The task is to locate the pressure at which BiSbN2Cl2 (Cmmm) reaches a volume per atom of 19.2 Å³, with a tolerance of 0.1 Å³. Calculations were done with PET-OMat-S in UPET. Runs are available only at 0, 1.5, 3 and 4.5 GPa.

The first run, at 0 GPa, gives 20.3 Å³.

At this stage the value is too high. Given that pressure lowers the volume per atom, 3 GPa is the setting to try. It returns 19.5 Å³.

On a linear estimate the target lies at about 4.1 GPa. Running at the nearest available setting, 4.5 GPa, yields 19.2 Å³.

Result within tolerance: 4.5 GPa, giving 19.2 Å³. Runs made: three runs.

Below is the complete list of runs, kept in the order they were performed.

| pressure (GPa) | volume per atom (Å³) |
|---|---|
| 0 | 20.3 |
| 3 | 19.5 |
| 4.5 | 19.2 |